### Which strain along [0001] under uniaxial stress gives In5As3N2 (R3m) the wanted volume per atom

This search finds the strain along [0001] under uniaxial stress that gives In5As3N2 (R3m) a volume per atom of 22.569 Å³, within 0.010 Å³. Each run is a PBEsol calculation in the unnamed code. Only the settings -0.8, 0, +0.8 and +1.6 % can be computed.

Run one, at 0 %: 22.634 Å³.

It is known that stretching a crystal usually gives it more volume. The value so far is too high, so the search continues with -0.8 %, which yields 22.567 Å³.

The value falls within the tolerance, and no further runs are needed.